At which pressure does the mean nearest-neighbour distance of Si7Ge (Cm) reach 2.348 Å, within 0.001 Å? We answer this with calculations using Tersoff in LAMMPS. The available settings are 0, 0.5, 1, 1.5 and 2 GPa. Values between them cannot be run.

Run 1 is at 0 GPa and gives 2.356 Å. The next run uses 0.5 GPa and gives 2.352 Å. This choice follows from two facts: the value so far is too high, and pressure usually brings the atoms closer together.

A linear estimate from the last two runs puts the target near 1.00 GPa. We use the closest available setting, 1 GPa. It gives 2.348 Å. The result meets the target of 2.348 Å within the tolerance. The search stops here.